**Searching crystals of space group P3m1 for a given entropy at 298 K**

Which of these 15 crystals of space group P3m1 has an entropy at 298 K of 11.7 J/(K·mol of atoms), within 1.0 J/(K·mol of atoms)? The entropy at 298 K is calculated with PBEsol in Quantum ESPRESSO, one candidate at a time. The mean nearest-neighbour distance of each candidate comes from earlier calculations and is collected in the following table.

| candidate | mean nearest-neighbour distance (Å) |
|---|---|
| MgZn2O3 | 1.968 |
| ZnCdTe2 | 2.682 |
| In2AsP | 2.570 |
| Al2AsP | 2.394 |
| B2PN | 1.689 |
| MgCdSeS | 2.522 |
| HgCdTe2 | 2.820 |
| ZnCdSeS | 2.439 |
| GaAlN2 | 1.909 |
| Al2PN | 2.025 |
| Al2InN3 | 1.922 |
| InB2N3 | 1.616 |
| Al2GaN3 | 1.901 |
| GaAlP2 | 2.358 |
| Al3P2N | 2.130 |

For crystals of space group P3m1, earlier results point to a simple pattern: the mean nearest-neighbour distance and the entropy at 298 K tend to rise together. A larger mean nearest-neighbour distance mostly means a higher entropy at 298 K, and the choice follows from that. The first crystal calculated is GaAlP2. Its entropy at 298 K is 24.0 J/(K·mol of atoms). That is too high, so the next candidate has a smaller mean nearest-neighbour distance: Al2PN, with 2.025 Å. It gives 17.3 J/(K·mol of atoms). The last two results, joined by a straight line, suggest a mean nearest-neighbour distance of about 1.747 Å. Next is therefore B2PN, at 1.689 Å, the nearest remaining candidate, giving 8.1 J/(K·mol of atoms). A straight line through the last two results puts the target at a mean nearest-neighbour distance of about 1.820 Å. Of the candidates left, Al2GaN3 comes nearest, at 1.901 Å, and gives 12.4 J/(K·mol of atoms). The result falls within the tolerance, so this crystal is the answer and no more candidates need checking.